Which biaxial strain in the (110) plane gives FePd3 (Cu3Au type) the wanted mean nearest-neighbour distance

At what biaxial strain in the (110) plane does the mean nearest-neighbour distance of FePd3 (Cu3Au type) reach 2.7100 Å, within 0.0020 Å? Calculations with PBE in SIESTA answer this. Only 0, +0.8, +1.6 and +2.4 % can be used as settings.

The search starts at 0 %. The result there is 2.7487 Å. The first run sat at the edge of the available settings. It came out too high. Settings on only one side are left to try. The run with +0.8 % gives 2.7260 Å.

A straight line through the last two runs reaches the target at about +1.36 %. The nearest available setting is +1.6 %. It gives 2.7143 Å. Not far enough yet. The next setting is +2.4 %, further in the same direction. It gives 2.7031 Å. Between +1.6 % and +2.4 % there is no further setting. The target of 2.7100 Å lies between their two results. Each misses it by more than the tolerance. The closer is +1.6 %, giving 2.7143 Å. A linear estimate places the target near +1.91 %.